The task is to identify which of 13 films with (110) faces has a minimum direct gap of 3.22 eV, within 0.20 eV. The minimum direct gap is calculated with HSE06 in the unnamed plane-wave code, one candidate at a time.

The candidates and their mean nearest-neighbour distance, as known from earlier calculations, are given in the table below.

| candidate | crystal structure | film | mean nearest-neighbour distance (Å) |
|---|---|---|---|
| ScTaO4(110) | P2/c | 7.3 Å | 1.879 |
| Ba4P2O(110) | Cmce | 9.7 Å | 2.783 |
| GaAlAs2(110) | I-42d | 6.0 Å | 2.442 |
| SnO2(110) | Pbcn | 7.3 Å | 1.989 |
| CuBSe2(110) | I-42d | 7.4 Å | 2.103 |
| Sr2ZnAsP(110) | Cmc2_1 | 4.1 Å | 2.582 |
| Cu2SiS3(110) | Cmc2_1 | 5.4 Å | 2.136 |
| Mg2SbN3(110) | Cmc2_1 | 5.1 Å | 1.955 |
| Ba3ZnN2O(110) | P4/mmm | 5.7 Å | 2.232 |
| AuSbTe(110) | C2/c | 4.2 Å | 2.695 |
| La2SeNF(110) | C2/m | 15.1 Å | 2.452 |
| TiO2(110) | Pbcn | 3.5 Å | 1.776 |
| Ti3Pb2O8(110) | C2/m | 16.0 Å | 1.947 |

Earlier results for films with (110) faces show that those with a larger mean nearest-neighbour distance mostly have a smaller minimum direct gap. This guides the choice of candidates. Starting with TiO2(110), one obtains a minimum direct gap of 5.02 eV. Since the result is too high, the search moves to a larger mean nearest-neighbour distance. The candidate Ba3ZnN2O(110), whose mean nearest-neighbour distance is 2.232 Å, gives 1.45 eV. The last two results, joined by a straight line, point to a mean nearest-neighbour distance of about 2.006 Å. Calculation for the nearest remaining candidate, SnO2(110) with 1.989 Å, returns 3.18 eV. This result matches the target within the tolerance, so the crystal is the one being looked for. The search required three runs.